### Screening crystals that contain arsenic for a given minimum direct gap

The aim is to find which of 10 crystals that contain arsenic has a minimum direct gap of 1.59 eV, within 0.05 eV. The minimum direct gap is calculated for one candidate at a time with G0W0@PBE in VASP. Before the calculations, the structures were relaxed using PBEsol. Each candidate is listed below with its known mean atomic mass.

| candidate | structure | mean atomic mass (u) |
|---|---|---|
| Al3As2P | I-4m2 | 43.63 |
| Al2In2AsP3 | Pm | 56.43 |
| B2AsP | P3m1 | 31.88 |
| AlIn2AsP2 | I-4m2 | 65.58 |
| B3SbAs2 | P3m1 | 50.67 |
| Al5As4P | R3m | 46.56 |
| Al3InAs2P2 | P-4m2 | 50.94 |
| Ga3AlAs4 | P3m1 | 66.98 |
| Al2GaAs3 | I-4m2 | 58.08 |
| Al3InAs3P | Cm | 56.44 |

Earlier results for crystals that contain arsenic show that those with a higher mean atomic mass mostly have a smaller minimum direct gap. This was used to guide the choice.

Al3InAs3P is calculated first. Its minimum direct gap is 2.06 eV.

Because the result is too high, Ga3AlAs4 is calculated next, as its mean atomic mass of 66.98 u is higher. It gives 1.34 eV.

From the last two results, a linear estimate gives roughly 63.32 u for the mean atomic mass. The candidate left that comes nearest is AlIn2AsP2 (65.58 u). It gives 1.58 eV.

This is the crystal being searched for, and the search ends after three runs.